The exercise asked which of 10 crystals that contain oxygen had an effective electron mass of 0.18 mₑ, within 0.01 mₑ. The effective electron mass was calculated with optB86b-vdW in VASP 6.6.1, one candidate at a time. The minimum direct gap of each candidate was already known from earlier calculations and is listed below.

```
candidate   structure  minimum direct gap (eV)
HfPbO3           P4mm                      2.6
SnO2           rutile                      0.8
Ba2TiSnO6        Pmm2                      2.4
PbZrO3           P4mm                      2.6
MgScGaO4          R3m                      3.3
Ca2ZnO3         P-6m2                      1.7
HfPbSO2        P4/mmm                      1.5
Ba3MgNb2O9      P-3m1                      3.0
Ga3In3WO12         R3                      2.3
ZrGeO4          P-4m2                      1.0
```

Among crystals that contain oxygen, earlier results showed that the effective electron mass was mostly larger where the minimum direct gap was larger. The search followed this trend.

1. For the first candidate, MgScGaO4, the calculation gave 0.43 mₑ.
2. Since the last result was too high, a candidate with a smaller minimum direct gap was taken. For Ga3In3WO12 (2.3 eV), 0.27 mₑ was obtained.
3. According to a straight line through the two latest points, the target corresponded to a minimum direct gap near 1.7 eV. We chose Ca2ZnO3, whose minimum direct gap of 1.7 eV came closest, and obtained 0.34 mₑ.
4. The result for Ca2ZnO3 moved away from the target, against the rule of thumb, so minimum direct gap was not all that counted. The search went on. Being too high, the result led to the choice of ZrGeO4, a crystal with a smaller minimum direct gap of 1.0 eV, which yielded 0.26 mₑ.
5. The last value exceeded the target, so SnO2, with its smaller minimum direct gap of 0.8 eV, was calculated next, giving 0.17 mₑ.

This crystal fell within the tolerance, so the search was complete after five runs.